Which strain along [010] under uniaxial stress gives Co2CuRu (C2/m) a density of 10.26 g/cm³, within 0.01 g/cm³, is determined here by calculations with PBEsol in VASP 6.6.1. Runs could be performed at 0, +1.2, +2.4 and +3.6 % and at no other settings.

The first run, at +2.4 %, gives 10.22 g/cm³. The value so far was too low. Since stretching a crystal usually lowers its density, the next run moved to +1.2 %, which gave 10.26 g/cm³. Since this is within the tolerance of the target value, the search was complete after two runs.